## The biaxial strain in the (010) plane at which Na2H3CO4F (P2_1/m) attains a prescribed minimum direct gap

We search for the biaxial strain in the (010) plane that gives Na2H3CO4F (P2_1/m) a minimum direct gap of 5.531 eV within 0.010 eV. The minimum direct gap is calculated with vdW-DF-cx in VASP. Before these calculations, the structures were relaxed with r2SCAN. Only the settings -2, -1, 0, +1 and +2 % are available for calculation.

The first run, at 0 %, gives 5.497 eV. Too low a value results. A second run at +1 % is made to find the direction and gives 5.433 eV.

A linear estimate from the last two runs places the target near -0.5 %. The run at -1 %, the nearest available setting, gives 5.535 eV. This is within the tolerance. The search is complete.